### Screening crystals of space group Cmmm by Debye temperature

Candidates: 12 crystals of space group Cmmm. Target Debye temperature: 483 K, within 10 K. Method: PET-OMat-S in UPET, one candidate at a time. Earlier calculations give the volume per atom of each candidate:

| candidate | volume per atom (Å³) |
|---|---|
| VMnO4 | 10.0 |
| NiIr2RuSi8 | 15.0 |
| Fe4Co3Pd | 12.1 |
| CoNiPt2 | 13.4 |
| YSc2AlN4 | 11.6 |
| CoNiPd2 | 13.2 |
| WMoSi2Ge2 | 14.5 |
| TaNb3O8 | 12.2 |
| NbW | 17.1 |
| MnFe2Co3 | 11.7 |
| HfTi2CrN4 | 9.9 |
| BaNi3O4 | 15.0 |

For crystals of space group Cmmm, volume per atom and Debye temperature tend to move in opposite directions. Earlier results show a larger volume per atom mostly paired with a lower Debye temperature. This steers the choice.

The search starts with VMnO4. The result is 686 K. Too high. CoNiPd2, with a larger volume per atom of 13.2 Å³, comes next. It yields 378 K. Fitting a straight line to the last two points gives a volume per atom of about 12.1 Å³. Fe4Co3Pd, at 12.1 Å³, is the nearest match left. It yields 346 K. Against expectation, Fe4Co3Pd moved the result away from the target. The volume per atom does not explain everything. As the value is too low, I went on to YSc2AlN4, whose volume per atom of 11.6 Å³ is smaller. The calculation gives 735 K. A straight line through the last two results puts the target at a volume per atom of about 11.9 Å³. Of the remaining candidates, MnFe2Co3 comes nearest, at 11.7 Å³. It gives 481 K. This is the crystal sought. The search ends.